**Locating the biaxial strain in the (100) plane that yields the required band gap in Si3GeO8 (C2/m)**

Runs with HSE06@PBE in GPAW 26.7.0 are used to determine the biaxial strain in the (100) plane at which Si3GeO8 (C2/m) has a band gap of 5.74 eV, within 0.03 eV. These calculations start from structures that had already been relaxed with PBEsol. Runs can be carried out at -1.5, -0.75, 0, +0.75 and +1.5 %, and nowhere in between.

The first run, at 0 %, gives 5.92 eV. This is too high, and a single run does not show which way to move, so a second run is made at −0.75 %. It gives 6.08 eV. On a linear estimate from the two latest runs, the target lies near +0.84 %. The nearest setting is +0.75 %, giving 5.76 eV. As this is within the tolerance around the target, the search ends.